Here the goal is a mean nearest-neighbour distance of 2.030 Å for GaInN2 (R3m), to within 0.001 Å, by adjusting the strain along [0001] under uniaxial stress. I did the calculations with MACE-MPA-0 in MACE. I can only run the calculations at -1.5, 0, +1.5 and +3 %, so the answer has to come from one of those settings.

At 0 % the first calculation gives 2.013 Å. At this point the value is too low. Since stretching a crystal usually moves its atoms apart, I moved to +3 %, which gave 2.030 Å. Since this is within the tolerance, I ended the search here.